**The effective electron mass of crystals that contain germanium: a screening study**

The task is to find, among 14 crystals that contain germanium, a crystal with an effective electron mass of 0.521 mₑ, within 0.040 mₑ. Candidates are calculated one at a time with SCAN in VASP. All structures were relaxed with PBEsol before these calculations. The table lists the band gap of the candidates, as obtained in earlier calculations.

| candidate | structure | band gap (eV) |
|---|---|---|
| Zr2HfGeO8 | Amm2 | 3.0 |
| SiGeO4 | P6_3 | 5.0 |
| Ba2GePbF12 | C2/m | 3.9 |
| Hf2SiGeO8 | Pm | 3.1 |
| Si5GeSn2 | Cmm2 | 0.4 |
| MgZnGe2O4 | P3m1 | 0.7 |
| TiGe2O6 | C2 | 4.5 |
| Si2GeSnO8 | P1 | 3.8 |
| Si3GeO8 | Pmmm | 4.7 |
| SiGe2SnO8 | Imm2 | 2.3 |
| V4Co4Si3Ge | P-43m | 0.8 |
| HfGeO4 | Pmmn | 1.6 |
| Si2Ge3SnN8 | Imm2 | 2.5 |
| MgGeN2 | P3m1 | 0.4 |

As a guide, earlier data on crystals that contain germanium show that the effective electron mass is mostly larger for those whose band gap is larger. The first candidate is MgGeN2, with a calculated effective electron mass of 0.144 mₑ. The value lies below the target, so SiGe2SnO8, whose band gap is larger at 2.3 eV, is calculated next. It gives 0.268 mₑ. The result is too low. The next candidate, Hf2SiGeO8, has a larger band gap (3.1 eV) and gives 0.498 mₑ. The search ends here, since this crystal meets the target within the tolerance.